Among 12 films with (110) faces, we seek one whose electron affinity is 2.8 eV within 0.1 eV, calculating candidates one by one with PBE in Quantum ESPRESSO 7.5. The band gap of every candidate is already known from previous calculations. The values are as follows.

| candidate | crystal structure | film | band gap (eV) |
|---|---|---|---|
| ZnBeSe2(110) | I-42d | 7.8 Å | 2.7 |
| B7As2P5(110) | – | 11 Å, As at the surface | 0.3 |
| CsKSnCl6(110) | F-43m | 14.9 Å | 2.6 |
| Lu2Si2O7(110) | C2/m | 5.3 Å | 3.7 |
| ZrSiO4(110) | I4_1/amd | 9.4 Å | 4.2 |
| CdSe(110) | – | 13 Å, Se at the surface | 1.1 |
| ZnS(110) | zinc blende | 5.8 Å | 2.4 |
| CaSO4(110) | F-43m | 6.0 Å | 5.1 |
| TiO2(110) | I4_1/amd | 5.4 Å | 2.8 |
| MgSnPb4S6(110) | P2/m | 7.2 Å | 1.4 |
| Li3PSe2S2(110) | Fmm2 | 5.8 Å | 2.3 |
| AlCuS2(110) | I-42d | 7.5 Å | 1.8 |

The choice is guided by earlier results for films with (110) faces, in which the electron affinity is mostly smaller where the band gap is larger.

1. The first candidate is ZnBeSe2(110), whose electron affinity comes out at 3.2 eV.
2. The next candidate, Lu2Si2O7(110), has a larger band gap, namely 3.7 eV, since the last result was too high. Its value is 2.8 eV.

This crystal therefore meets the requirement, and the search is complete.